Search among crystals that contain arsenic for a target estimated Vickers hardness

Target: estimated Vickers hardness of 7.10 GPa, tolerance 0.10 GPa. Candidates: 8 crystals that contain arsenic. Method: r2SCAN+rVV10. Program: the unnamed code. Calculations are made one candidate at a time. The candidates and their formation energy, as obtained in earlier calculations:

```
candidate	structure	formation energy (eV/atom)
In3As2P	Imm2	-0.355
Al4As3P	Amm2	-0.634
AlGaSbAs	R3m	-0.350
Al3As2P	Imm2	-0.647
In4As3P	Amm2	-0.353
Al3As2P	P3m1	-0.643
In3As2P	P3m1	-0.349
In6SbAs2P3	P31m	-0.300
```

For crystals that contain arsenic, earlier results indicate that formation energy and estimated Vickers hardness mostly move in opposite directions: a higher formation energy goes with a lower estimated Vickers hardness. This relation is used to select candidates.

The first candidate is Al4As3P. Its estimated Vickers hardness is 6.98 GPa.

To raise the result, Al3As2P (Imm2) is chosen, whose formation energy is lower (-0.647 eV/atom). Its value is 7.06 GPa.

The value lies within the tolerance around the target of 7.10 GPa, so this crystal is the one sought.